To find which of 15 crystals of three elements reached a density of 4.9 g/cm³, within 0.1 g/cm³, candidates were calculated singly with MACE-MPA-0 in MACE. The table gives the mean atomic mass of each candidate, known in advance.

\begin{tabular}{lrr}
\hline
candidate & structure & mean atomic mass (u) \\
\hline
LaIr3B2 & P6/mmm & 123 \\
AuSn8Sb & C222 & 127 \\
NbMoSi4 & Cmme & 50 \\
Cd2PbS3 & P-3m1 & 88 \\
Mg2InPd & F-43m & 67 \\
AlBiO3 & R3c & 57 \\
Ga3AlAs4 & Cm & 67 \\
HfTi3Se8 & Cmmm & 79 \\
SrTiO3 & Amm2 & 37 \\
ZrCdCu2 & Heusler & 83 \\
Al2GaP3 & Imm2 & 36 \\
Nb2CN & Pmmm & 53 \\
MgPb6Se7 & R-3m & 130 \\
ZnIn2S4 & spinel & 60 \\
Ti6AgIr & Pm-3 & 73 \\
\hline
\end{tabular}

The choice of candidates drew on a pattern seen earlier in crystals of three elements: where the mean atomic mass was higher, the density was mostly higher as well.

Ti6AgIr was calculated first. Its density came to 7.6 g/cm³. That was too high, so the next candidate had a lower mean atomic mass: SrTiO3, with 37 u. It gave 4.9 g/cm³. With that result, the search had found its crystal after two runs.